### SrSnS3 (R3m) with the pressure varied to match a required change in volume per atom

Task: find the pressure that gave SrSnS3 (R3m) a change in volume per atom of -8.9 %, to within 0.3 %. The calculations were done with rev-vdW-DF2 in VASP. The available settings were 1.5, 3, 4.5 and 6 GPa, and no calculations were made between or beyond them.

We began at 1.5 GPa and obtained -2.6 %. With the first run at the end of the available range and its result too high, every remaining candidate lay on one side. We took 3 GPa next and obtained -4.9 %. Drawing a straight line through the last two results, we estimated the target at about 5.6 GPa. We ran at 6 GPa, the nearest available setting, and obtained -8.7 %. This was within the tolerance of the target, and the search ended after three runs.